At which strain along [1-100] under uniaxial stress does the density of CaZnFe4O8 (R3m) come to 5.025 g/cm³ within 0.004 g/cm³? This was determined from a series of rigid-ion Morse calculations performed with LAMMPS 22 Jul 2025. Runs are available at -4.5, -3, -1.5 and 0 % and at no other settings.

The first run, at 0 %, gives 4.971 g/cm³. The current value is too low. As stretching a crystal usually lowers its density, the appropriate next setting is -1.5 %, and this yields 4.998 g/cm³.

From the last two runs, a linear estimate puts the target at approximately -3.0 %. At -3 %, the closest available setting, the value is 5.025 g/cm³. As this falls within the tolerance, the search stops, having taken three runs in total.